This search looks among 12 crystals of space group P3m1 that contain oxygen for a degree of spin polarisation near the Fermi level of 66.28 % within 4.00 %. Each candidate is calculated in turn with PBEsol in VASP. Earlier calculations already provide mean nearest-neighbour distance for all candidates, summarised in this table.

\begin{tabular}{lr}
\hline
candidate & mean nearest-neighbour distance (Å) \\
\hline
ZrHfVO6 & 2.09 \\
MnCdO2 & 2.08 \\
ZnCoSeO & 2.06 \\
La2YTiO6 & 2.23 \\
Zn3CuO4 & 1.96 \\
MgCo3O4 & 1.93 \\
MgCu3O4 & 1.93 \\
MgZn2CuO4 & 1.96 \\
EuSiCO & 1.99 \\
MgCdCu2O4 & 2.00 \\
LaTiO3 & 2.15 \\
LaFe3O6 & 2.00 \\
\hline
\end{tabular}

Among crystals of space group P3m1 that contain oxygen, a larger mean nearest-neighbour distance has mostly gone with a higher degree of spin polarisation near the Fermi level in earlier results, and the choice here follows this.

For the first candidate, MgCdCu2O4, the degree of spin polarisation near the Fermi level comes out at 38.04 %.

Too low. Next is MnCdO2, whose mean nearest-neighbour distance of 2.08 Å is larger, with a result of 65.48 %.

This crystal is the one that was looked for, and the search ends here.